# Tuning the band gap of GaInN2 (P-4m2) by strain along [001] under uniaxial stress

This study addressed the strain along [001] under uniaxial stress required for a band gap of 0.327 eV in GaInN2 (P-4m2), within 0.007 eV. The band gap was calculated with PBEsol using VASP. Only the settings -2.4, -1.2, 0, +1.2 and +2.4 % were available for the calculations.

The starting point was 0 %, with a result of 0.292 eV. As the value lay below the target and its dependence on the setting was not yet known, a second point at -1.2 % was calculated. It gave 0.325 eV. This met the target of 0.327 eV within the tolerance, completing the search after two runs.